# Matching a required volume per atom within a set of crystals that contain oxygen

Among 12 crystals that contain oxygen, I look for a volume per atom of 11.11 Å³ within 0.30 Å³. Each candidate is calculated in turn with r2SCAN in VASP 6.6.1. I use the known mean atomic mass of the candidates, given below, to guide the search.

```json
[
  {"candidate": "BaAg2O2 (I4_1/amd)", "mean atomic mass (u)": 77.01},
  {"candidate": "WGeO4 (P2_13)", "mean atomic mass (u)": 53.41},
  {"candidate": "NaBO2 (P2_1/c)", "mean atomic mass (u)": 16.45},
  {"candidate": "InCuSnO4 (Imma)", "mean atomic mass (u)": 51.58},
  {"candidate": "Ba2In2O5 (Ima2)", "mean atomic mass (u)": 64.92},
  {"candidate": "RhSbO4 (I4_1md)", "mean atomic mass (u)": 48.11},
  {"candidate": "BaZr2SnO6 (I-42m)", "mean atomic mass (u)": 53.45},
  {"candidate": "Zr3GeO8 (P4/mmm)", "mean atomic mass (u)": 39.52},
  {"candidate": "NaScRu2O6 (I-42m)", "mean atomic mass (u)": 36.61},
  {"candidate": "KLaTi2O6 (Pmm2)", "mean atomic mass (u)": 36.97},
  {"candidate": "ZrHfGeO6 (P3m1)", "mean atomic mass (u)": 48.70},
  {"candidate": "Al2SiGeO7 (Cm)", "mean atomic mass (u)": 24.24}
]
```

Earlier results for crystals that contain oxygen show that those with a higher mean atomic mass mostly have a larger volume per atom. I use this trend to guide the choice of the next candidate.

For the first candidate, InCuSnO4, the calculation gives 12.80 Å³. Since the value is too high, the next candidate should have a lower mean atomic mass. I take Zr3GeO8 (39.52 u), which yields 10.58 Å³. With the result below the target, I move to RhSbO4, whose mean atomic mass of 48.11 u is higher. The calculation gives 11.19 Å³. I therefore take this crystal as the one I was looking for, since its result meets the target within the tolerance. In total I made three runs.